The task is set for Mg3AsP (Cmme). At which biaxial strain in the (100) plane does its minimum direct gap come to 1.517 eV, within 0.010 eV? Calculations with HSE06@PBE in GPAW 26.7.0 are used to answer this. Before these calculations, the structures had been relaxed with PBE. Only the settings -3, -2, -1 and 0 % are available for runs.

At −1 %, a first value of 1.405 eV is obtained. This result is too low. To find the direction, a second run is needed. At 0 %, it gives 1.321 eV. By a linear estimate, about −2.3 % is needed. This is rounded to −2 %. There, 1.491 eV is obtained. The last step went the right way, but not far enough. So −3 % is tried, further on. It gives 1.544 eV. The target of 1.517 eV is bracketed by −3 % and −2 %. These settings are neighbours, so nothing lies between them. Neither result is within the tolerance. −2 % gives the closest value, 1.491 eV. The estimate from a straight line between the two is about −2.5 %.